## Picking a crystal by density from among crystals that contain cadmium

We have 10 crystals that contain cadmium, and we want the one whose density comes to 4.91 g/cm³, give or take 0.09 g/cm³. Each candidate gets its own SevenNet-0+D3(BJ) calculation in SevenNet 0.13.0.

The table below gives the mean atomic mass of each candidate, which we know in advance.

| candidate | mean atomic mass (u) |
|---|---|
| Cd2HgF6 (C2/m) | 59.93 |
| CdHg2Te3 (P3m1) | 149.40 |
| CdSnO2 (I4mm) | 65.78 |
| Zn3CdSe2S2 (P3m1) | 66.33 |
| Ba4CdO5 (I4/mmm) | 74.17 |
| ZnBeCdTe3 (P3m1) | 94.93 |
| CdHgTeS (P3m1) | 118.16 |
| Mg2Zn3CdO6 (Cm) | 37.76 |
| HgCdSe2 (P3m1) | 117.74 |
| Mg8ZnCdO10 (C2/m) | 26.61 |

We can use a trend from earlier results: among crystals that contain cadmium, the mean atomic mass and the density mostly rise together. So when the density should be higher, we pick a candidate whose mean atomic mass is higher.

1. We begin with Ba4CdO5. The calculation gives 6.16 g/cm³.
2. The result exceeds the target, so a lower mean atomic mass is needed. Mg8ZnCdO10 has 26.61 u and gives 4.50 g/cm³.
3. Linearly, the last two results point to a mean atomic mass near 38.36 u. The closest candidate still open is Mg2Zn3CdO6 at 37.76 u, which gives 4.91 g/cm³.

So this crystal is the one we wanted, and we are done.